Tuning the lattice parameter a of Al5GaAs5P (Pm) by share of As replaced by Sb

We looked for the share of As replaced by Sb at which Al5GaAs5P (Pm) has a lattice parameter a of 7.3866 Å, to within 0.0300 Å, using PBE in VASP. The possible settings were 0, 40, 60, 80 and 100 %, and runs were restricted to these.

The first run, at 100 %, gave 7.4788 Å. After the first run at the end of the range gave too high a value, the only settings left were on one side of it. We ran 60 % next. The result was 7.2828 Å.

From a linear estimate through the last two runs, the target lay at about 81 %. We ran the nearest available setting, 80 %, and got 7.3767 Å. The value was within the tolerance, so we stopped after three runs.